**Finding the biaxial strain in the (0001) plane that gives BN (P6_3/mmc) a chosen density**

Our task is to find the biaxial strain in the (0001) plane for which the density of BN (P6_3/mmc) comes to 2.385 g/cm³, allowing a deviation of 0.006 g/cm³. The calculations are done with LDA in CP2K 2026.2. Keep in mind that the search is limited to the settings -0.75, 0, +0.75 and +1.5 %, because runs can only be carried out at these.

We begin at 0 % and obtain 2.346 g/cm³. The result so far is too low. Since stretching a crystal usually lowers its density, the next setting should lie on the side that corrects this, so we ran −0.75 %, which gave 2.384 g/cm³. This result meets the target within the tolerance, so we stopped the search at this point.